## A crystal with the target minimum direct gap among crystals that contain gallium

Among 12 crystals that contain gallium, I searched for one with a minimum direct gap of 1.712 eV, to within 0.050 eV, calculating candidates one by one with PBE+D3(BJ) in GPAW. I list the mean nearest-neighbour distance of each candidate here, as known from earlier calculations.

| candidate | structure | mean nearest-neighbour distance (Å) |
|---|---|---|
| Ga2AsP | Pmn2_1 | 2.40 |
| GaAlSb2 | P3m1 | 2.65 |
| AlGa4InAs6 | Cm | 2.47 |
| Al2GaIn9Te3Se9 | P31m | 2.64 |
| GaAlP2 | P-4m2 | 2.37 |
| GaInP2 | P3m1 | 2.42 |
| Ga2Te2ICl | P2/m | 2.49 |
| GaAlAs2 | P-4m2 | 2.46 |
| Ga5InSe6 | Cm | 2.49 |
| GaSe | P6_3mc | 2.47 |
| GaAlSb2 | P-4m2 | 2.66 |
| AlGa2Sb2As | P3m1 | 2.56 |

In earlier results for crystals that contain gallium, the mean nearest-neighbour distance and the minimum direct gap mostly move in opposite directions, with a larger mean nearest-neighbour distance usually meaning a smaller minimum direct gap. This guides my choice.

1. For AlGa4InAs6, the first candidate, I get 0.475 eV.
2. That is too low, so I take a crystal with a smaller mean nearest-neighbour distance: Ga2AsP, with 2.40 Å. It gives 0.980 eV.
3. To bring the value up I go to a smaller mean nearest-neighbour distance: GaAlP2 at 2.37 Å gives 1.716 eV.

I stopped here, since this crystal fits the target of 1.712 eV.